Here we search among crystals. There are 9 crystals of two elements to choose from. We want a band gap of 0.74 eV (within 0.10 eV). Each calculation uses the unnamed code with r2SCAN+SOC and covers one candidate.

We already know the mean atomic mass for every candidate. Here it is:

```
candidate     structure  mean atomic mass (u)
MgTe          rock salt                    76
InP            wurtzite                    73
RuAs2              Pnnm                    84
K2Se       antifluorite                    52
InN         zinc blende                    64
AuZn          CsCl type                   131
Li2Te      antifluorite                    47
GaSe                R3m                    74
CaSb2            P2_1/m                    95
```

For crystals of two elements, past results show a trend. When the mean atomic mass is higher, the band gap is mostly smaller. We let this guide the search.

We begin with InP. Its calculated band gap is 1.08 eV.

Above the target, so the next candidate should have a higher mean atomic mass. RuAs2, at 84 u, gives 0.59 eV.

Draw a straight line through the last two results. It puts the target at a mean atomic mass of about 81 u. Of the candidates left, MgTe comes nearest, at 76 u. It gives 0.72 eV.

We have found the crystal we were looking for. The search is over.